The question addressed here is at which share of Se replaced by Te the volume per atom of HfSe2 (CdI2 type) reaches 28.7 Å³, within 0.3 Å³. It is answered by rVV10 calculations in the unnamed code. Within the present scheme, calculations are possible exclusively at 0, 25, 50, 75 and 100 %.

At 0 %, the first calculation yields 25.8 Å³. The search began at an extreme of the available settings. The value obtained there was too low, which leaves only settings on one side. Of these, 25 % is taken next and gives 27.4 Å³. Linear estimation from the last two results places the target near 45 %. The closest setting available is 50 %, where the value is 28.8 Å³. With this result inside the tolerance, the search ends.